The task is to find, among 14 crystals that contain silicon, a crystal whose shortest interatomic distance lies within 0.040 Å of 2.266 Å. Candidates are calculated one after the other with PBEsol in the unnamed plane-wave code. The table below gives the known mean atomic mass of each candidate.

```
candidate,structure,mean atomic mass (u)
Ti3SiC2,P6_3/mmc,32.62
TiSi,Pnma,37.98
In2Si2O7,C2/m,36.16
Mo5Si3,I4/mcm,70.50
SiO2,CdI2 type,20.03
Be2Si,Fm-3m,15.37
CoSi2,Fm-3m,38.37
LaSi2,I4_1/amd,65.03
NbSi2,P6_422,49.69
SiGe,CsCl type,50.36
SiC,Pnma,20.05
Mn3SiN,Pm-3m,41.38
Mg2Si,P4/nmm,25.56
Ru5Si3,Pbam,73.70
```

Earlier results for crystals that contain silicon show that those with a higher mean atomic mass mostly have a larger shortest interatomic distance. This guides the choice of the next candidate. The first candidate is NbSi2, and its shortest interatomic distance comes out as 2.558 Å. The result lies above the target. The next candidate therefore has a lower mean atomic mass: Ti3SiC2, at 32.62 u, which gives 2.074 Å. The last two results, joined by a straight line, point to a mean atomic mass of about 39.39 u. Running CoSi2 (38.37 u), the nearest remaining, gives 2.300 Å. The search ends here, as this crystal is the one that was looked for.